Out of 11 crystals of space group P4/mmm, which one has a maximum zone-centre phonon frequency without LO shift of 121 cm⁻¹ within 20 cm⁻¹? Candidates are calculated one at a time with r2SCAN in the unnamed plane-wave code to answer this.

For each candidate, the volume per atom is known from previous calculations and is shown below.

```
candidate  volume per atom (Å³)
YAlN2                      12.1
NiCu2Hg                    13.3
ZrTaAl2                    17.8
AuPd                       16.2
Al5RhWMo                   14.8
Zr2TiNbN4                  11.2
Zr2HfTiN4                  11.4
Na4Mg2CS2                  20.3
La2CdCu                    27.1
Al5RhMo2                   14.8
ZrTiPb2O6                  13.3
```

The choice of candidates is guided by earlier results for crystals of space group P4/mmm, in which a larger volume per atom has mostly gone together with a lower maximum zone-centre phonon frequency without LO shift.

NiCu2Hg was calculated first and gives a maximum zone-centre phonon frequency without LO shift of 217 cm⁻¹. Being too high, this calls for a candidate with a volume per atom that is larger. Al5RhWMo, at 14.8 Å³, gives 376 cm⁻¹. For Al5RhWMo the value went the wrong way despite the rule of thumb, which shows that the volume per atom alone does not decide the outcome. Even so, the search goes on. Being too high, this calls for a candidate with a volume per atom that is larger. Na4Mg2CS2, at 20.3 Å³, gives 388 cm⁻¹. The result for Na4Mg2CS2 moved away from the target, against the rule of thumb, so the volume per atom is evidently not all that matters. The search continues regardless. As the result lies above the target, the search continues with La2CdCu, where the volume per atom is larger at 27.1 Å³, and obtains 109 cm⁻¹. That matches the target of 121 cm⁻¹, and the search ends after four runs.